We look for the pressure at which Ga5As3N2 (Imm2) has a volume per atom of 16.84 Å³, within 0.09 Å³. The runs use PBEsol in VASP. Calculations exist for 0, 3, 6 and 12 GPa and for no other settings.

Starting at 0 GPa yields 17.42 Å³. The current value is too high, and pressure lowers the volume per atom. We therefore try 3 GPa and get 16.85 Å³. The result meets the tolerance. We stop here.